The question here is which pressure brings the lattice parameter a of GaAuTeS (R3m) to 4.1791 Å within 0.0010 Å, and we address it with PBE+D3(BJ) in CP2K. Runs were possible at 0, 0.5, 1 and 1.5 GPa and at no other settings, which limits the question to these points.

We begin at 0 GPa, which yields 4.1972 Å. The value so far was too high. Because pressure usually shortens the lattice parameters, the next run used 0.5 GPa, which gave 4.1877 Å. The straight line through the two latest points crosses the target at about 0.95 GPa, and the nearest available setting, 1 GPa, yields 4.1785 Å. That is close enough to the target of 4.1791 Å, and the search is complete after three runs.